The biaxial strain in its plane needed for a set mean nearest-neighbour distance of InSe (single layer)

Which biaxial strain in its plane brings the mean nearest-neighbour distance of InSe (single layer) to 2.6810 Å within 0.0020 Å? vdW-DF-C09 runs in SIESTA 5.4.2 decide it. Only 0, +1.2, +2.4 and +4.8 % are available as settings.

The first setting, +4.8 %, gives 2.7167 Å. The value is too high. Since stretching a crystal usually moves its atoms apart, the next setting is +2.4 %, which gives 2.6919 Å. A straight line through the last two results points to about +1.3 %. +1.2 % is the nearest setting and gives 2.6798 Å. This is within tolerance, and the search ends after three runs.